Worked example: searching films that contain manganese for a target work function

Let us find, among 12 films that contain manganese, one whose work function is 4.855 eV within 0.050 eV. We calculate the candidates one by one with PBE in GPAW 26.7.0. The table below lists the mean nearest-neighbour distance of each candidate, known from earlier calculations.

```
candidate          crystal structure                     film  mean nearest-neighbour distance (Å)
Nb3Mn2(110)                        –  12 Å, Mn at the surface                                 2.67
LaMnFeGe2(100)                 I-4m2                    8.2 Å                                 2.50
Mn3AsP2(100)                       –   8 Å, As at the surface                                 2.35
Nb2Mn(0001)                        –  11 Å, Nb at the surface                                 2.64
Mn3Sn(0001)                 P6_3/mmc                    6.5 Å                                 2.58
Mn2As(001)                    P4/nmm                   19.0 Å                                 2.46
Mn2Al5(100)                   P4/mbm                    8.8 Å                                 2.59
MnS2(001)                       Pa-3                    8.3 Å                                 2.25
MnP(001)                        Pnma                    8.8 Å                                 2.28
MnFe2Co(110)                    P4mm                    8.0 Å                                 2.42
CsMn2P2(101)                  I4/mmm                    7.4 Å                                 2.51
Mn3Cr2Al5Ge5(100)                  –  10 Å, Cr at the surface                                 2.52
```

Earlier results for films that contain manganese show that those with a larger mean nearest-neighbour distance mostly have a smaller work function. We use this to guide the choice.

Starting with CsMn2P2(101), we get 3.616 eV. Being below the target, the result points to a smaller mean nearest-neighbour distance. For MnS2(001) (mean nearest-neighbour distance 2.25 Å), the calculation gave 4.816 eV. This crystal fits the target, and the search is done.